# Tuning the transverse strain of NaMgSb (P4/nmm) by strain along [110] under uniaxial stress

We want the strain along [110] under uniaxial stress that brings the transverse strain of NaMgSb (P4/nmm) to -0.601 %, give or take 0.060 %. Calculations with PBEsol, run in SIESTA, are used to find it. We can run at -2, -1, +1 and +2 % and at no other settings.

We begin at +1 %, which gives -0.300 %.

Current result too high. Physically, a crystal that is stretched in one direction usually shrinks across it. That points towards +2 %, which returns -0.589 %. Inside the tolerance, so no further runs are needed. Two runs in all.